We seek the pressure at which the density of K3AuO (Pm-3m) equals 4.109 g/cm³ to within 0.030 g/cm³. The calculations use r2SCAN as implemented in GPAW 26.7.0. Runs are limited to 0, 1.5, 3 and 4.5 GPa, and no intermediate settings are available.

We begin at 4.5 GPa, which gives 4.467 g/cm³. Physically, pressure raises the density. As the value so far is too high, the next run was made with 3 GPa, which yields 4.294 g/cm³. The last two results define a straight line that meets the target at about 1.4 GPa. At 1.5 GPa, the nearest setting available, the value is 4.095 g/cm³. This agrees with the target of 4.109 g/cm³ within the tolerance, and the search ends after three runs.